Which of 10 crystals of three elements has an elastic constant C11 of 117 GPa, within 9 GPa? The elastic constant C11 is calculated for one candidate at a time with PET-OMat-S in UPET 0.3.1.

The following table gives the mean nearest-neighbour distance of the candidates, taken from earlier calculations.

```
candidate	structure	mean nearest-neighbour distance (Å)
HfTaC2	P-4m2	2.1128
GaInPt	half-Heusler	2.7167
Ac2ZnPb	Heusler	3.5162
AgAuPb6	R-3m	3.2153
GaPb6Bi	R-3m	3.3847
CoSnO3	R3c	2.0635
CdPbSe2	R-3m	2.9441
TiCo6Si6	P6/mmm	2.3571
Zr2NiAg	P4/mmm	2.8333
PdPtTe2	P-3m1	2.8198
```

Among crystals of three elements, a larger mean nearest-neighbour distance mostly goes with a lower elastic constant C11, as earlier results show. We use this to choose among the candidates. Starting with GaPb6Bi, we obtain 44 GPa. To raise the result, we choose a smaller mean nearest-neighbour distance. The candidate CdPbSe2 (2.9441 Å) gives 81 GPa. Linear estimate from the last two results: mean nearest-neighbour distance about 2.5154 Å. The nearest remaining candidate, TiCo6Si6 at 2.3571 Å, gives 354 GPa. Linear estimate: a mean nearest-neighbour distance of about 2.8667 Å. Nearest candidate left: Zr2NiAg, with 2.8333 Å. Result: 118 GPa. The value is within the tolerance. This crystal is therefore the one sought, and the search ends after four runs.